Locating a prescribed minimum direct gap within crystals that contain cadmium

Among 9 crystals that contain cadmium, the search looks for a minimum direct gap of 0.370 eV, allowing 0.050 eV. Each candidate is calculated separately with r2SCAN in the unnamed code.

Each candidate has a volume per atom from earlier calculations. These are listed below.

<table>
<tr><th>candidate</th><th>volume per atom (Å³)</th></tr>
<tr><td>Cd3SeS2 (P-3m1)</td><td>21.16</td></tr>
<tr><td>HgCdTe2 (P3m1)</td><td>35.41</td></tr>
<tr><td>MgCdHg3Te5 (Imm2)</td><td>35.11</td></tr>
<tr><td>ZnGa2CdCu2S6 (P1)</td><td>19.79</td></tr>
<tr><td>Mg2Zn2CdO5 (Imm2)</td><td>12.61</td></tr>
<tr><td>Zn2Cd2Te3Se (P3m1)</td><td>30.32</td></tr>
<tr><td>Zn2Cd3O5 (R-3m)</td><td>11.65</td></tr>
<tr><td>CaMg2ZnCd2O6 (Cm)</td><td>14.07</td></tr>
<tr><td>ZnCd3S4 (P3m1)</td><td>23.90</td></tr>
</table>

Earlier results for crystals that contain cadmium show that those with a larger volume per atom mostly have a smaller minimum direct gap. This guides the choice of candidates. For Zn2Cd3O5, the first candidate, the minimum direct gap is 0.603 eV. The value is too high. The candidate CaMg2ZnCd2O6 has a larger volume per atom, 14.07 Å³, and its result is 1.780 eV. The result for CaMg2ZnCd2O6 moved away from the target, against the rule of thumb. The volume per atom alone does not decide the outcome. The search continues. Since the value is above the target, the search moves to a larger volume per atom. MgCdHg3Te5, at 35.11 Å³, yields 0.395 eV. The search ends with this crystal.